Locating a crystal with a chosen band gap among crystals of space group Cmmm

Aim of this experiment: find, among 14 crystals of space group Cmmm, one with a band gap of 1.429 eV (tolerance 0.100 eV). Method: HSE06@PBE in GPAW, one candidate after the other. All structures come from a preceding relaxation carried out with PBE+D3(BJ).

The following table gives the known mean atomic mass of the candidates.

| candidate | mean atomic mass (u) |
|---|---|
| NaI | 75 |
| AuBiF4 | 80 |
| TaBiF8 | 54 |
| SiGeN2F2 | 28 |
| AuBiBr4 | 121 |
| AuBiCl4 | 91 |
| TaSbF8 | 45 |
| TaAsF8 | 41 |
| HfBr2F2 | 75 |
| HfI2F2 | 94 |
| SiCO4 | 17 |
| HfCl2F2 | 57 |
| TaSbCl8 | 59 |
| NbSbCl8 | 50 |

For crystals of space group Cmmm, earlier results indicate that the band gap is mostly smaller when the mean atomic mass is higher. The next candidate is chosen with this in mind.

The first candidate is NbSbCl8. Its band gap comes out as 1.869 eV.

That is too high, so a crystal with a higher mean atomic mass is next: TaSbCl8, with a mean atomic mass of 59 u. It gives 2.046 eV.

TaSbCl8 does not follow the rule of thumb: its result lies further from the target. This shows that the mean atomic mass is not all that matters. The search continues. Since we are above the target, we move to a higher mean atomic mass. NaI, at 75 u, gives 3.311 eV.

The result for NaI moved away from the target, against the rule of thumb. So the mean atomic mass is not all that counts. We continue the search. Since we are above the target, we move to a higher mean atomic mass. AuBiBr4, at 121 u, gives 1.374 eV.

Hence this crystal is the one we set out to find, and the search ends.